What thickness of a film with (11-20) faces brings the minimum direct gap of LiGaTe2 (R3m) to 0.42 eV? We accept anything within 0.04 eV and find it with PBE calculations in GPAW. The settings we can run are 6.6, 11, 15.4 and 19.8 Å, and those are the only ones available to us.

A first run at 11 Å gives 0.68 eV.

The value is above the target, and one point doesn't show us the direction. A second run at 15.4 Å gives 0.43 eV.

Close enough, so no further runs are needed.